The question is at which biaxial strain in the (0001) plane the effective hole mass of WSeS (P3m1) comes to 0.821 mₑ, within 0.008 mₑ. It is settled by rev-vdW-DF2 calculations run in CP2K. Runs are possible only at 0, +0.8, +1.6 and +2.4 %.

Starting at +2.4 %: 0.779 mₑ.

The first run used an extreme setting and gave a value that is too low, so only settings on one side remain. Next is +1.6 %, which gives 0.823 mₑ.

Target reached within the tolerance after two runs, so no further runs are needed.

Between the runs, exactly 0.821 mₑ corresponds to about +1.636 %.